The task is to find the pressure at which Ba2TiSnO6 (P4/mmm) has a band gap of 3.315 eV, to within 0.005 eV, using calculations with HSE06 in VASP. Before these calculations, all structures were relaxed with a different method, r2SCAN. Only 0, 2, 4 and 6 GPa are available as settings for the runs, and any answer must be chosen from among them.

The first calculation, at 0 GPa, yields 3.220 eV. Run one took an extreme setting and fell short. Settings on one side are all that is left. Trying 4 GPa gives 3.286 eV. A straight line through the last two runs reaches the target at about 5.8 GPa. The nearest available setting is 6 GPa, and it gives 3.316 eV. This meets the target of 3.315 eV within the tolerance, and the search is complete.